**Picking one of the crystals that contain lithium by its effective hole mass**

The task is to find, among 15 crystals that contain lithium, a crystal with an effective hole mass of 1.4 mₑ give or take 0.1 mₑ. We work through the candidates one by one, using PBE in the unnamed code. From earlier calculations, we already know the band gap of each candidate. The table below lists these values.

| candidate | band gap (eV) |
|---|---|
| LiReO4 (Fd-3m) | 4.15 |
| Na4LiH5 (I4/mmm) | 3.65 |
| LiAlO2 (P4_12_12) | 4.63 |
| LiInAg6O4 (R-3m) | 0.68 |
| CsLiCdF4 (P4/mmm) | 3.18 |
| KLiAu2S2 (Amm2) | 1.87 |
| SrLi2Nb2O7 (I4/mmm) | 1.61 |
| LiGaAsCl (I2_12_12_1) | 1.19 |
| Li2GaInO4 (P-6m2) | 2.03 |
| Na3Li5Se4 (P-43m) | 2.66 |
| LiAg3O2 (R-3m) | 0.89 |
| K5LiS6 (Amm2) | 1.34 |
| NaLiAg2O2 (C2/c) | 1.08 |
| LiAuTe (Fddd) | 1.26 |
| Li4Ag4SO3 (Imm2) | 1.13 |

We can use what earlier results tell us about crystals that contain lithium. In these, the ones with a larger band gap mostly also have a larger effective hole mass, and this steers the search.

First up is NaLiAg2O2. Its effective hole mass is 0.7 mₑ.

The value lies below the target, so we turn to Li2GaInO4, whose band gap of 2.03 eV is larger. It comes out at 1.4 mₑ.

With that, this crystal meets the target of 1.4 mₑ, and no further candidates need checking.